For Y3Sc2AlN6 (P3m1), we look for the strain along [11-20] under uniaxial stress that brings the transverse strain to 0.30 %, to within 0.06 %, using PBE calculations in VASP. The available settings are limited to -2.4, -1.2, +1.2 and +2.4 %.

At +1.2 %, the first result is -0.29 %.
-1.2 % comes next, because the value is too low and a crystal that is stretched in one direction usually shrinks across it. This run gives 0.32 %.
That is within tolerance of the target, so the search stops here after two runs.